### Searching films that contain zinc for a chosen electron affinity

This example shows how to search 13 films that contain zinc for an electron affinity of 3.31 eV, to within 0.06 eV, by calculating the electron affinity of one candidate at a time with PBEsol in GPAW 26.7.0.

Before we begin, it helps to look at the band gap of each candidate, known from earlier calculations.

```
candidate,crystal structure,film,band gap (eV)
MgZnS2(11-20),R3m,5.8 Å,2.78
ZnSnSb2(110),I-42d,4.4 Å,0.48
CdZnS2(11-20),R3m,5.9 Å,2.02
Zn2SO(110),P4/mmm,7.1 Å,0.46
ZnSe(110),zinc blende,13.9 Å,1.65
Zn5Te4Se(100),I-4,14.2 Å,1.21
ZnSiO3(100),C2/m,11.8 Å,1.52
Zn3Te2Se(10-10),–,"11 Å, Se at the surface",1.53
BaZn2P2(101),I4/mmm,7.6 Å,0.66
SrZnCdAs2(11-20),P3m1,8.6 Å,0.57
Mg3ZnO4(010),C2/m,6.0 Å,1.54
MgZnHF3(110),Cmcm,4.5 Å,5.92
MgZn4S5(100),I-4,8.6 Å,1.70
```

Among films that contain zinc, a larger band gap has mostly gone with a smaller electron affinity in earlier results, and this helps us decide what to try next.

Our first calculation is for BaZn2P2(101), and it gives 3.95 eV. That is too high, so we pick a crystal with a larger band gap: CdZnS2(11-20), whose band gap is 2.02 eV. It gives 3.91 eV. Too high. Following the rule of thumb, we move to a larger band gap and try MgZnS2(11-20) (2.78 eV), which gives 3.29 eV. That falls within the tolerance, so the search among the crystals is complete.